This search looked for a crystal among 11 strontium vacancies whose defect formation energy came to 5.14 eV within 0.30 eV, calculating each candidate in turn with MACE-MPA-0 in MACE 0.3.16. Values of the outward shift of the neighbours, taken from earlier calculations, were available for all candidates and are listed below.

```json
[
  {"candidate": "Sr4SnO6", "crystal structure": "R-3c", "defect": "Sr vacancy (6-fold site), cell of 43 atoms", "mean outward shift of neighbours (Å)": 0.1},
  {"candidate": "Sr2ZrSnO6", "crystal structure": "I4/m", "defect": "Sr vacancy, cell of 29 atoms", "mean outward shift of neighbours (Å)": 0.1},
  {"candidate": "SrAu2O4", "crystal structure": "I4_1/a", "defect": "Sr vacancy, cell of 27 atoms", "mean outward shift of neighbours (Å)": 0.1},
  {"candidate": "Sr2TiNbO6", "crystal structure": "P4/mmm", "defect": "Sr vacancy, cell of 29 atoms", "mean outward shift of neighbours (Å)": 0.1},
  {"candidate": "SrHfCu2Sb4", "crystal structure": "P4mm", "defect": "Sr vacancy, cell of 31 atoms", "mean outward shift of neighbours (Å)": 0.0},
  {"candidate": "Sr3P4", "crystal structure": "Fdd2", "defect": "Sr vacancy (site 2 of 2), cell of 27 atoms", "mean outward shift of neighbours (Å)": 0.0},
  {"candidate": "SrGa2", "crystal structure": "P6/mmm", "defect": "Sr vacancy, cell of 23 atoms", "mean outward shift of neighbours (Å)": 0.0},
  {"candidate": "Sr2SeS", "crystal structure": "P4/nmm", "defect": "Sr vacancy (next to 1 S and 5 Se), cell of 31 atoms", "mean outward shift of neighbours (Å)": 0.1},
  {"candidate": "SrAl2", "crystal structure": "cubic Laves", "defect": "Sr vacancy, cell of 47 atoms", "mean outward shift of neighbours (Å)": 0.0},
  {"candidate": "Sr2LaRuO6", "crystal structure": "R-3", "defect": "Sr vacancy, cell of 29 atoms", "mean outward shift of neighbours (Å)": 0.2},
  {"candidate": "SrAl4", "crystal structure": "I4/mmm", "defect": "Sr vacancy, cell of 24 atoms", "mean outward shift of neighbours (Å)": 0.0}
]
```

The choice of candidates followed earlier results for strontium vacancies, in which a larger outward shift of the neighbours mostly came with a higher defect formation energy.

1. The search started with the Sr vacancy in SrAl2, for which the result was 1.85 eV.
2. Since the value was below the target, the search moved to a larger outward shift of the neighbours with the Sr vacancy in Sr4SnO6, at 0.1 Å, which gave 5.16 eV.

The result matched the target of 5.14 eV within the tolerance, so this crystal was the one sought.